This section describes a search: at which share of Ge replaced by Si does the lattice parameter a of Ge (P4_32_12) come to 5.75 Å, within 0.01 Å? The calculations were done with r2SCAN, using GPAW 26.7.0. Keep in mind that calculations can be run only at 0, 33.3, 50, 75 and 100 %, so the answer has to be one of these settings.

The search begins at 33.3 %, with a result of 5.87 Å.

Too high so far. We need a second point to see the trend, and a run at 75 % gives 5.75 Å.

That is close enough to the target of 5.75 Å, and the search stops after two runs.